Using GPAW 26.7.0 with PBE, I determine at which thickness of a film with (11-20) faces the ionisation energy of Ga2SbAs (P3m1) is 4.96 eV, to within 0.02 eV. The protocol allows runs at 4.2, 6.3, 8.4 and 10.6 Å and at no other settings.

At 6.3 Å, the first calculation yields 5.01 eV.

The value is above the target, and one run does not show the direction. A second run at 8.4 Å gives 4.95 eV. This is close enough to 4.96 eV, so no further run is needed.